To find the strain along [0001] under uniaxial stress that brings the band gap of InCuO2 (R-3m) to 1.571 eV (within 0.008 eV), a series of HSE06 calculations was run in VASP 6.6.1. Relaxation of the crystal structures had been carried out with PBE beforehand. Runs are available only at -3, -2, -1 and 0 %.

Starting at 0 % yields 1.521 eV. The first run used the setting at one end of the range, and its value came out too low. Only settings on one side remain, so −2 % is next. It gives 1.628 eV.

Drawing a straight line through the last two results puts the target near −0.9 %. At −1 %, the nearest setting available, the result is 1.574 eV. That is within tolerance of the target, so the search stops here.